We search for the biaxial strain in the (10-10) plane that brings the band gap of C (P6_3/mmc) to 3.21 eV ± 0.03 eV, using PW91 in FLEUR. Structure relaxation had been done beforehand with PBE. The accessible settings are limited to -4.5, -3, -1.5 and 0 %.

We start at 0 % and obtain 3.40 eV.

Too high a value from the first run, made at the outermost setting, leaves one side to search. Running −1.5 % next yields 3.23 eV.

This meets the target within the tolerance, which ends the search.